Here I look among 11 crystals of space group Pmm2 that contain selenium for one with a density of 4.260 g/cm³ within 0.100 g/cm³, calculating each candidate in turn with LDA in SIESTA.

I use the known mean atomic mass of the candidates, given in the following table.

\begin{tabular}{lr}
\hline
candidate & mean atomic mass (u) \\
\hline
MgMnTeSe & 71 \\
ZnBeTeSe & 70 \\
NbW3Se8 & 106 \\
CdHgTeSe & 130 \\
Sn4TeSe2S & 99 \\
WMo3Se8 & 92 \\
MgHgTeSe & 108 \\
TiMo3Se8 & 81 \\
MgZnTeSe & 74 \\
NbW2MoSe8 & 99 \\
MgCdTeSe & 86 \\
\hline
\end{tabular}

I choose using a trend from earlier results for crystals of space group Pmm2 that contain selenium: where the mean atomic mass is higher, the density is mostly higher as well. For MgZnTeSe, my first candidate, I obtain 4.522 g/cm³. The value is too high, so the next candidate is MgMnTeSe, with a lower mean atomic mass of 71 u. It yields 4.249 g/cm³. This crystal meets the requirement, and the search ends.